Of 15 crystals of four elements, one with a formation energy of -0.7657 eV/atom, within 0.1000 eV/atom, is sought. Each candidate is calculated in turn with PBEsol in SIESTA. The table gives the known mean atomic mass of each candidate.

```
candidate             mean atomic mass (u)
Ge4Sn2Pb3C (Imm2)                    116.2
Na3LiNb4O12 (R3)                      32.0
Cu3Pt3SnSb (Pmm2)                    127.0
Sr2MgSi2O7 (P-42_1m)                  30.6
K3TaBi2O9 (P4/mmm)                    57.3
BaCuPbO4 (I4mm)                       67.4
SiGeN2O (Cc)                          28.9
LaAl2BiO6 (Fm-3m)                     49.8
ZrCoMoSi2 (I-4m2)                     60.5
AgAuPd2Sn2 (P-3m1)                   125.9
Zn3Cd2Te3Se2 (R3m)                    96.2
SrCaSn2O6 (Fm-3m)                     46.1
VCrWO6 (P-42_1m)                      42.5
ScNbCo2Sn2 (R3m)                      82.2
MgAl4PbO8 (F-43m)                     33.4
```

The choice is guided by earlier results for crystals of four elements, in which those with a higher mean atomic mass mostly also have a higher formation energy.

Starting with Ge4Sn2Pb3C, the formation energy comes out as 0.4970 eV/atom. Too high. Next candidate, lower in mean atomic mass: ScNbCo2Sn2 (82.2 u), with -0.3251 eV/atom. Estimate (straight line, last two results): mean atomic mass of 64.0 u. Remaining candidate closest to it: BaCuPbO4, 67.4 u. Result: -1.4842 eV/atom. No crystal found. The mean atomic mass sought lies between 67.4 u and 82.2 u, as follows from the results so far and the rule guiding the search. None of the remaining untried candidates has a mean atomic mass there. Closest value: -0.3251 eV/atom, for ScNbCo2Sn2.